## Target mean nearest-neighbour distance for BaSrZr2O6 (R3m) through adjustment of the pressure

Using r2SCAN in the unnamed plane-wave code, we look for the pressure at which the mean nearest-neighbour distance of BaSrZr2O6 (R3m) equals 2.188 Å to within 0.002 Å. For this question the available settings are 0, 5, 10, 15 and 20 GPa. Intermediate values cannot be run.

The first run, at 0 GPa, gives 2.236 Å.

The result so far is too high, and pressure usually brings the atoms closer together. On that basis the search continues with 5 GPa, which returns 2.232 Å.

The result moved toward the target without reaching it. Going further, to 10 GPa, gives 2.221 Å.

A linear estimate from the last two runs puts the target near 25.0 GPa. We run at 20 GPa, the closest setting available, and get 2.189 Å.

Since this is within the tolerance, we stop here.